Among 12 crystals of space group P4/mmm, which one has a minimum direct gap of 2.3 eV, within 0.1 eV? I find out with PBEsol+U calculations in VASP 6.6.1, one crystal at a time. The table below lists the volume per atom of each candidate, taken from earlier calculations.

| candidate | volume per atom (Å³) |
|---|---|
| Ca2TiSnO6 | 12.40 |
| LuScAl2O6 | 9.53 |
| Ba2TiSnO6 | 13.56 |
| Sr2ZrTiO6 | 13.06 |
| Sr2TiSnO6 | 12.83 |
| Ba3ZnP2O | 30.01 |
| ScAlBi2O6 | 11.72 |
| WMoO6 | 13.68 |
| TiSnPb2O6 | 12.90 |
| LuAl2BiO6 | 10.09 |
| Ba3MgP2O | 31.29 |
| Ba3CdP2O | 31.28 |

In earlier results for crystals of space group P4/mmm, the volume per atom and the minimum direct gap mostly move in opposite directions: a larger volume per atom usually means a smaller minimum direct gap. I let this guide the search.

Starting with Sr2TiSnO6, I find 2.9 eV. Too high. The next candidate should have a larger volume per atom, so I pick WMoO6 (13.68 Å³), which gives 0.4 eV. Since the value is too low, I move to TiSnPb2O6, whose volume per atom is smaller at 12.90 Å³. The result is 2.3 eV. This is the crystal I was after, which ends the search.